For Zn3Al2Si3N8 (Pm), the share of Zn replaced by Mg was sought at which the lattice parameter c equalled 9.9609 Å to within 0.0020 Å. All runs used PBEsol in VASP. The calculations could be set up at 0, 33.3, 66.7 and 100 % and at no other settings.

At 66.7 %, the initial run yielded 9.9777 Å. This was too high. With only one run, the direction was not yet known, so a second run was made at 100 %. It gave 9.9615 Å. The result met the target of 9.9609 Å within the tolerance, so no further runs were made.